The question considered here is the thickness of a film with (100) faces at which Mg2ZnCdSe4 (I-42m) attains a mean nearest-neighbour distance of 2.39 Å, with a tolerance of 0.01 Å. Calculations with r2SCAN, carried out in the unnamed code, are used to answer it. Calculations are available only at 5.9, 8.9, 11.8 and 14.8 Å.

Initially, a run is made at 8.9 Å. It returns 2.44 Å.

The value lies above the target, but with only one point the direction in which to proceed is undetermined. A run at 5.9 Å gives 2.40 Å.

This lies within the tolerance, and no further runs are required.